The task is to find the biaxial strain in the (0001) plane at which ZnO (wurtzite) has an elastic constant C33 of 234.9 GPa. A deviation of 3.0 GPa is allowed. Each run uses PBEsol in Quantum ESPRESSO. Only a fixed set of settings is available. These are -1, 0, +1 and +2 %.

The first setting tried is 0 %. It yields 216.3 GPa.

Too low so far. A single run cannot show the direction. We therefore try +2 %, which gives 178.1 GPa.

By a straight line through the last two points, the target lies at about -1.0 %. We run at -1 %, the nearest setting. This gives 236.2 GPa.

The tolerance is met. The search took three runs in total.